The mean nearest-neighbour distance of NbMoN2 (P6_3/mmc) depends on the biaxial strain in the (0001) plane. Using PBE in VASP 6.6.1, we search for the setting that brings it to 2.1945 Å, within 0.0030 Å. The setup permits calculations at -3, -1.5, 0, +1.5 and +3 %, and no other values can be chosen.

The run at 0 % serves as a starting point and gives 2.1818 Å. The value obtained so far is too low. Since stretching a crystal usually moves its atoms apart, the next run uses +3 %, which gives 2.2098 Å. From the last two runs, a linear estimate gives about +1.4 %. The next run is made at +1.5 %, the setting closest to it, with the result 2.1957 Å. This agrees with the target of 2.1945 Å within the tolerance, which concludes the search after three runs.

For reference, the following table summarises every run in the sequence in which it was performed.

```json
[
  {"strain (%)": 0, "mean nearest-neighbour distance (Å)": 2.1818},
  {"strain (%)": 3, "mean nearest-neighbour distance (Å)": 2.2098},
  {"strain (%)": 1.5, "mean nearest-neighbour distance (Å)": 2.1957}
]
```